The question is which of 9 crystals of space group Cm that contain nitrogen has an electronic permittivity of 8.058, within 0.100. It is answered by calculating the electronic permittivity of the candidates one by one, with r2SCAN in the unnamed code.

From earlier calculations, the band gap is already available for every candidate. These values are shown below.

```
candidate      band gap (eV)
Sc3AlInN5              1.317
Y2ScGaN4               1.196
CuAg2Se2C3SN3          2.158
Al3InN4                2.747
Sc2AlIn3N6             1.590
Sc3AlBN5               1.132
Sc3AlGaInN6            1.707
YAlGa4N6               2.598
Sc3AlGaN5              1.065
```

For crystals of space group Cm that contain nitrogen, the band gap and the electronic permittivity have mostly moved in opposite directions in earlier results: a larger band gap went with a lower electronic permittivity. The next candidate is chosen on this basis.

1. The search is started with Sc2AlIn3N6. Its electronic permittivity comes out as 6.223.
2. The value is too low. The next candidate is therefore Sc3AlGaN5, whose band gap of 1.065 eV is smaller, and 8.029 is found for it.

This crystal is therefore the one that was looked for, and the search is complete.